The question here is which of 12 crystals with the rock-salt structure has a density of 5.79 g/cm³, within 0.30 g/cm³. The density is calculated for one candidate at a time with PBE in the unnamed plane-wave code.

The following table lists the known mean atomic mass of each candidate.

```
candidate  mean atomic mass (u)
AlN                          20
AgBr                         94
TlBr                        142
TaN                          97
AgCl                         72
AsI                         101
MgS                          28
CsCl                         84
PtS                         114
HfB                          95
VSi                          40
CoO                          37
```

The choice is guided by earlier results for crystals with the rock-salt structure, where the density is mostly higher when the mean atomic mass is higher. Starting the search, PtS is calculated first and gives 11.72 g/cm³. This is too high, so the next candidate should have a lower mean atomic mass. The choice is VSi, whose mean atomic mass is 40 u, and it gives 4.50 g/cm³. Since the result lies below the target, a crystal with a higher mean atomic mass is taken next: AgCl, at 72 u, which gives 5.39 g/cm³. The linear estimate from the last two results is a mean atomic mass of about 86 u. Among those left, CsCl lies closest (84 u) and gives 3.16 g/cm³. For CsCl the value moved away from the target, which the rule of thumb did not predict. The mean atomic mass therefore does not decide the outcome alone, and the search continues. Since the result lies below the target, a crystal with a higher mean atomic mass is taken next: AsI, at 101 u, which gives 5.73 g/cm³. The result matches the target of 5.79 g/cm³ within the tolerance, so the search stops with this crystal.